Selecting from crystals that contain arsenic by estimated Vickers hardness

Using PBEsol in VASP 6.6.1, the estimated Vickers hardness is calculated candidate by candidate until one of the 14 crystals that contain arsenic comes within 0.10 GPa of 4.63 GPa. Listed below is the mean nearest-neighbour distance of the candidates, as found in earlier calculations.

```
candidate,structure,mean nearest-neighbour distance (Å)
Al6Sb2AsP3,C2,2.443
Al3GaInAs5,Cm,2.470
AlIn4As2P3,R3m,2.522
AlGaIn2As2P2,Fmm2,2.449
Ga2InB2As5,I-4m2,2.284
Al5As4P,I-4,2.417
Al4AsP3,Amm2,2.379
Al2AsP,P-4m2,2.400
Al4As3P,R3m,2.423
Al2Ga2InAs5,Imm2,2.477
B3AsP2,Imm2,1.969
In5SbAs4,I-4m2,2.663
In2AsP,P-4m2,2.577
Al2AsP,R3m,2.393
```

Within crystals that contain arsenic, earlier results point to a lower estimated Vickers hardness for those with a larger mean nearest-neighbour distance, in most cases. This serves as a guide in the search.

Starting with Al5As4P, the calculation gives 6.13 GPa.

Too high. The search turns to Al3GaInAs5, whose mean nearest-neighbour distance of 2.470 Å is larger, and finds 5.59 GPa.

By a linear estimate from the last two results, the target corresponds to a mean nearest-neighbour distance of about 2.564 Å. Among those left, In2AsP is nearest with 2.577 Å. It gives 4.31 GPa.

A straight line through the last two results puts the target at a mean nearest-neighbour distance of about 2.550 Å. Of the remaining candidates, AlIn4As2P3 comes nearest (2.522 Å), and it gives 4.76 GPa.

No crystal was found. The search rule, together with the values computed so far, places the wanted mean nearest-neighbour distance between 2.522 Å and 2.577 Å. None of the candidates not yet computed lies in this window. For reference, the nearest result was that of AlIn4As2P3: 4.76 GPa.